### Selection of a crystal by maximum atomic spin moment from crystals of space group P-6m2

Calculations with PBE in Quantum ESPRESSO were made for one candidate after another, to find among 14 crystals of space group P-6m2 one with a maximum atomic spin moment of 2.3 μB within 0.1 μB. Before these calculations, all structures had been relaxed using PBEsol.

Before the search, the density of states near the Fermi level of each candidate was known from earlier calculations. The values were these.

| candidate | DOS within 0.2 eV of the Fermi level (states/eV per atom) |
|---|---|
| Mg3CuS4 | 0.66 |
| Mn2FeCoGe2 | 0.73 |
| Ca3TiAs2C | 0.56 |
| Mn3Fe3GeSn | 0.81 |
| MnGa2SnO6 | 0.20 |
| Mn3Fe3Sn2 | 0.80 |
| Fe3Ni3Sn2 | 0.84 |
| Mn2CoPdGe2 | 0.73 |
| CoRu5 | 0.89 |
| MnGa2GeO6 | 0.13 |
| Ti2Se2O | 0.83 |
| Ru4SiGe | 1.28 |
| Ti2Te2O | 0.89 |
| Y2MnFeO6 | 0.28 |

Since earlier results for crystals of space group P-6m2 had mostly paired a higher density of states near the Fermi level with a smaller maximum atomic spin moment, this relation was used to pick the next candidate.

1. Calculation began with Mn3Fe3Sn2, whose maximum atomic spin moment came out at 2.0 μB.
2. A result that low called for a lower density of states near the Fermi level. The next candidate, Mn2FeCoGe2, with a density of states near the Fermi level of 0.73 states/eV per atom, gave 2.3 μB.

This was the crystal that had been looked for, and the search ended.